Which of 11 crystals of three elements has a band gap of 1.518 eV, within 0.100 eV? Candidates are run in turn with GLLB-SC in GPAW. All structures were first relaxed with rev-vdW-DF2 and then used as input.

The known mean atomic mass of each candidate is listed below.

| candidate | structure | mean atomic mass (u) |
|---|---|---|
| Ge4Se3S | P2_1 | 69.94 |
| Mo4Te7Se | Pm | 113.00 |
| Ga2BiBr | R3m | 107.08 |
| SnPbSe2 | P4mm | 120.96 |
| SiPbP2 | R3m | 74.31 |
| Mo4Te5S3 | Pm | 93.17 |
| W3MoTe8 | P-6m2 | 139.02 |
| SrGeCl4 | P4/nmm | 50.34 |
| ScB2N3 | Amm2 | 18.10 |
| ZnSnO2 | P4mm | 54.02 |
| Sn2OF2 | C2/m | 58.28 |

In earlier results for crystals of three elements, mean atomic masses and band gaps mostly moved in opposite directions: a higher mean atomic mass, a smaller band gap. This trend guides the selection here.

Starting with Ga2BiBr, the calculated band gap is 0.977 eV. This is too low, so a crystal with a lower mean atomic mass is next: Mo4Te5S3, with 93.17 u. It gives 0.858 eV. The value for Mo4Te5S3 went the wrong way, which shows that mean atomic mass is not all that counts. The search proceeds. Since the result is below target, SiPbP2 is chosen for its lower mean atomic mass of 74.31 u. It gives 0.757 eV. Contrary to the guiding rule, SiPbP2 is further from the target. Other factors besides mean atomic mass are involved, and the search goes on. Since the result is below target, ZnSnO2 is chosen for its lower mean atomic mass of 54.02 u. It gives 2.845 eV. Fitting a straight line to the last two results gives a mean atomic mass near 66.92 u. Ge4Se3S, with 69.94 u, is closest among those left and returns 1.425 eV. That matches the target of 1.518 eV, so this crystal is the one sought. The search is complete after five runs.